Goal: find, among 12 crystals of space group P4mm that contain oxygen, a crystal whose volume per atom is 17.4 Å³ give or take 0.3 Å³. Method: PBE+D3(BJ), code: VASP, one crystal per run.

We have the mean atomic mass for all candidates in hand. Here it is.

| candidate | mean atomic mass (u) |
|---|---|
| NaNbSb2O6 | 45.54 |
| ZrPbI2O2 | 97.37 |
| LiNbSb2O6 | 43.94 |
| GaHgO2 | 75.58 |
| As2IBrO2 | 64.77 |
| KNbSb2O6 | 47.15 |
| ZnSn5O6 | 62.91 |
| CdCuSnO3 | 57.11 |
| TiZnBi2O6 | 62.72 |
| CuSn5O6 | 62.76 |
| ZnPb3O4 | 93.87 |
| SrZrBr2O2 | 61.77 |

Earlier results for crystals of space group P4mm that contain oxygen show that those with a higher mean atomic mass mostly have a larger volume per atom. We use this to guide the choice among the candidates.

First up is KNbSb2O6, with a result of 15.8 Å³.

To bring the value up we choose a higher mean atomic mass: CdCuSnO3 has 57.11 u and gives 13.7 Å³.

This goes against our rule of thumb: CdCuSnO3 took us away from the target. So the mean atomic mass is only a rough guide, and the search goes on. To bring the value up we choose a higher mean atomic mass: As2IBrO2 has 64.77 u and gives 18.8 Å³.

The linear estimate says a mean atomic mass of about 62.67 u. We pick TiZnBi2O6, whose mean atomic mass of 62.72 u is the closest available, and obtain 13.6 Å³.

The result is below the target. We move to a higher mean atomic mass and pick ZnSn5O6 (62.91 u), which gives 17.3 Å³.

This is close enough to the target of 17.4 Å³, and the search ends with this crystal after five runs.